We calculate the minimum direct gap of GaInSeS (Pm) with PBE0@PBE in GPAW at several values of the strain along [100] under uniaxial stress, and stop when it reaches 1.98 eV within 0.01 eV. These calculations start from structures that we relax beforehand with PBE+D3(BJ). We restrict the search to -0.75, 0, +0.75 and +1.5 %, since the setup allows runs at these settings only.

At 0 %, the first calculation yields 2.10 eV.

We are above the target, but one result cannot show the direction. A second run at +1.5 % gives 1.98 eV. That meets the tolerance, and the search for 1.98 eV ends here.